A crystal with a chosen ionisation energy among films with (001) faces that contain oxygen

I ask which of 8 films with (001) faces that contain oxygen has an ionisation energy of 4.7 eV, within 0.1 eV, and calculate the ionisation energy for one candidate at a time with TPSS in VASP. Before these calculations I relaxed the crystal structures with a different method, r2SCAN. For each candidate, the table gives its band gap from earlier calculations.

| candidate | crystal structure | film | band gap (eV) |
|---|---|---|---|
| SrZrO3(001) | Pnma | 8.6 Å | 3.7 |
| SiO2(001) | P4_12_12 | 7.1 Å | 4.0 |
| TaNO(001) | P2_1/c | 7.7 Å | 2.0 |
| HfSnO4(001) | P2_1/m | 13.6 Å | 2.4 |
| NaSbO2(001) | C2/c | 10.9 Å | 1.8 |
| CsReO4(001) | I4_1/amd | 14.7 Å | 4.3 |
| HfO2(001) | rutile | 8.0 Å | 3.5 |
| BeO(001) | P4_2/mnm | 10.8 Å | 5.7 |

In earlier results for films with (001) faces that contain oxygen, crystals with a larger band gap mostly had a higher ionisation energy. I rely on this when picking the next candidate.

CsReO4(001) comes first and gives 7.4 eV. That is too high, so I turn to a crystal with a smaller band gap: NaSbO2(001), whose band gap is 1.8 eV. It gives 4.7 eV. This crystal meets the target of 4.7 eV, so the search ends here.